Among 11 crystals of space group Ccce, you look for a density of states near the Fermi level of 0.41 states/eV per atom, with a tolerance of 0.01 states/eV per atom. The calculations run one by one in VASP 6.6.1 with PBEsol. We start from known values. The next table gives the mean nearest-neighbour distance of each candidate from earlier work.

| candidate | mean nearest-neighbour distance (Å) |
|---|---|
| Ag4Au | 2.6900 |
| AuPb4 | 2.9362 |
| Cd4Pt | 2.7239 |
| CuSn4 | 2.7543 |
| In4Au | 2.8313 |
| Al4Cu | 2.4460 |
| PdSn4 | 2.7786 |
| PtSi4 | 2.4441 |
| NiSn4 | 2.6900 |
| In4Cu | 2.7189 |
| PtSb4 | 2.8023 |

Earlier results for crystals of space group Ccce show that a larger mean nearest-neighbour distance mostly goes with a higher density of states near the Fermi level. We use this to choose the next candidate.

PtSb4 comes first, with a density of states near the Fermi level of 0.58 states/eV per atom.

To bring the value down, you take Ag4Au, with a smaller mean nearest-neighbour distance (2.6900 Å), and obtain 0.25 states/eV per atom.

From a linear estimate, the target sits at a mean nearest-neighbour distance of about 2.7444 Å. CuSn4, with 2.7543 Å, is the nearest candidate left and gives 0.43 states/eV per atom.

A linear estimate from the last two results points to a mean nearest-neighbour distance near 2.7472 Å. The closest remaining candidate is Cd4Pt (2.7239 Å), which yields 0.41 states/eV per atom.

That matches the target of 0.41 states/eV per atom, and the search ends after four runs.